For YScGa4N6 (Cm), the question is which biaxial strain in the (001) plane gives a density of 5.317 g/cm³ within 0.010 g/cm³. Each run is a PBE calculation in Quantum ESPRESSO. The answer is limited to the computed settings, which are -2.4, -1.2, 0, +1.2 and +2.4 %.

The first run, at +1.2 %, gives 5.183 g/cm³.

The current result is too low, and stretching a crystal usually lowers its density. The search therefore moves to -1.2 %. This gives 5.317 g/cm³. With this run the target of 5.317 g/cm³ is reached within the tolerance, after two runs in all.